Problem: determine the share of Zn replaced by Cd that gives Mg2Zn4Se5S (P3m1) a lattice parameter c of 20.6167 Å ± 0.0300 Å. Method: PET-OMAD-S, as run in UPET. The setting can take only the values 0, 25, 50, 75 and 100 %, and each run uses one of these.

Starting at 100 %, the calculation gives 20.7000 Å. An extreme setting was used first, and the value it produced is above the target. Because no setting lies further out, the search proceeds inward to 75 %, which gives 20.6330 Å. Since this value is within the tolerance, no further run is needed. In total, the search took two runs.